## CdTe (zinc blende): finding the biaxial strain in the (111) plane that gives a chosen mean nearest-neighbour distance

This section determines the biaxial strain in the (111) plane at which CdTe (zinc blende) attains a mean nearest-neighbour distance of 2.832 Å, with a tolerance of 0.001 Å. All runs use PET-OMat-S+D3(BJ) in UPET. The settings open to calculation are 0, +0.75, +1.5 and +2.25 %.

At 0 %, the calculation yields 2.825 Å.

The value so far is too low. It is known that stretching a crystal usually moves its atoms apart. The next setting is therefore +0.75 %, on the side this points to. It gives 2.829 Å.

By a linear estimate, the target lies at about +1.31 %. The closest setting we can use is +1.5 %, which gives 2.832 Å.

This lies within the tolerance. The search ends here.

The table below lists all runs described above in the order in which they were made.

| strain (%) | mean nearest-neighbour distance (Å) |
|---|---|
| 0 | 2.825 |
| 0.75 | 2.829 |
| 1.5 | 2.832 |